This search looks for the biaxial strain in the (001) plane at which the volume per atom of Hf6CoNi3Si6 (Cm) comes to 15.13 Å³, within 0.03 Å³, using PBEsol in VASP. The available runs cover -1.5, -0.75, 0, +0.75 and +1.5 % and no other settings.

The search begins at 0 %, with a result of 14.83 Å³.

The value so far is too low. Since stretching a crystal usually gives it more volume, the search moves to +1.5 %, which gives 15.13 Å³. The result matches the target of 15.13 Å³ within the tolerance, and the search stops after two runs.